## Finding the biaxial strain in the (010) plane at which ZrHfTi2Si4 (Pm) reaches a target density

At which biaxial strain in the (010) plane does the density of ZrHfTi2Si4 (Pm) reach 6.21 g/cm³, within 0.01 g/cm³? Runs with PBEsol in VASP answer this. The available settings are 0, +1, +2 and +3 %. No other setting can be run.

The first run, at 0 %, gives 6.29 g/cm³. It is known that stretching a crystal usually lowers its density. Because the current value is too high, the next run used +2 % and obtained 6.14 g/cm³. A straight line through the last two runs reaches the target at about +1.1 %. The nearest available setting, +1 %, gives 6.21 g/cm³. Since the result is within the tolerance, the search ends.